# The lattice parameter a of BiSbTe2Se (single layer) as a function of share of Bi replaced by Sc

For BiSbTe2Se (single layer), we need the share of Bi replaced by Sc at which its lattice parameter a comes to 4.248 Å within 0.009 Å. We find it with PBE runs in SIESTA 5.4.2. The available settings are 0, 25, 50, 75 and 100 %, and runs are limited to these.

First, at 100 %: 4.126 Å. Because the first run already sat at one end of the range and came out too low, the search can only move to one side. With 50 %, the result is 4.242 Å. The target of 4.248 Å is thus met within the tolerance after two runs.